# Screening crystals that contain nitrogen for a prescribed effective electron mass

This search goes through 12 crystals that contain nitrogen to find an effective electron mass of 0.21 mₑ within 0.02 mₑ. The calculations use PBEsol in GPAW, one candidate at a time. Before these calculations, the structures were relaxed with PBE.

The band gap of each candidate is known from earlier calculations. The values are listed below.

```
candidate    structure  band gap (eV)
Si3Ge3N8           P-6           2.99
AlN           wurtzite           3.96
ZnSiN2             R3m           0.61
Si3Ge3N8            C2           2.73
ScGaInN3          P3m1           0.87
YScAl2N4          Pmm2           0.75
YIn4N5            I4/m           0.36
Be2GaN2Cl        P-6m2           0.71
Si2N2O          Cmc2_1           4.85
ScIn5N6             Cm           0.33
TiSi2GeN4O2         P1           2.55
Si2PbN4          I-42d           0.80
```

Among crystals that contain nitrogen, a larger band gap mostly goes with a larger effective electron mass. This is known from earlier results. We use it to choose the next candidate. Starting with Si3Ge3N8 (C2), the result is 0.35 mₑ. The value lies above the target. The next choice is TiSi2GeN4O2, with a smaller band gap of 2.55 eV. It gives 1.93 mₑ. TiSi2GeN4O2 does not follow the rule of thumb, as its result moved away from the target. Other factors besides the band gap play a role. Since the value is too high, ScIn5N6 is taken next for its smaller band gap of 0.33 eV. The result is 0.06 mₑ. The last two results, joined by a straight line, point to a band gap of about 0.51 eV. ZnSiN2 is nearest among those left (0.61 eV) and gives 0.20 mₑ. The crystal therefore meets the target. No further candidates were examined.